Which of 8 crystals of space group Imma has a band gap of 1.29 eV, within 0.05 eV? The band gap is calculated for one candidate at a time with LDA in CP2K 2026.2. The structures used here had been relaxed beforehand with a different method, PBE.

The mean atomic mass of each candidate is already known and is listed below.

| candidate | mean atomic mass (u) |
|---|---|
| GaInCdO4 | 52 |
| AlInCdO4 | 45 |
| TiSnS4 | 49 |
| Ge2SnN4 | 46 |
| FeCo | 57 |
| MgAlGaO4 | 26 |
| MnAlInCo | 64 |
| Mn2ZnO4 | 34 |

Among crystals of space group Imma, a higher mean atomic mass has mostly gone together with a smaller band gap in earlier results. The search uses this as a guide.

MgAlGaO4 is calculated first, and its band gap is 3.53 eV.

The result lies above the target, which points to a higher mean atomic mass. The next candidate is TiSnS4, with 49 u, and it gives 0.00 eV.

The straight line through the two latest results reaches the target at a mean atomic mass near 41 u, so AlInCdO4, at 45 u the nearest remaining choice, is calculated next. It gives 1.28 eV.

The deviation is within the tolerance. The crystal sought has therefore been found after three runs.